We want to find the thickness of a film with (010) faces at which MgHgS2 (Cm) has an electron affinity of 4.01 eV, within 0.02 eV. The runs are done with SCAN+rVV10, using VASP. The geometry of each crystal comes from an earlier relaxation with HSE06. The calculations are limited to a fixed set of settings, namely 4.1, 6.2, 8.2 and 10.3 Å, and no values in between are available.

We begin at 10.3 Å and obtain 4.28 eV.

With the first run at one end of the range and its value too high, there is only one direction left to search. 8.2 Å comes next and yields 4.24 eV.

That moved toward the target without reaching it. The next run is further on, at 4.1 Å, and gives 3.87 eV.

The runs at 4.1 Å and 8.2 Å fall on either side of the target. So 6.2 Å is next, and it yields 4.00 eV.

That meets the tolerance, and we can stop after four runs.

The following table gathers the runs from the preceding steps, kept in their original order.

| thickness (Å) | electron affinity (eV) |
|---|---|
| 10.3 | 4.28 |
| 8.2 | 4.24 |
| 4.1 | 3.87 |
| 6.2 | 4.00 |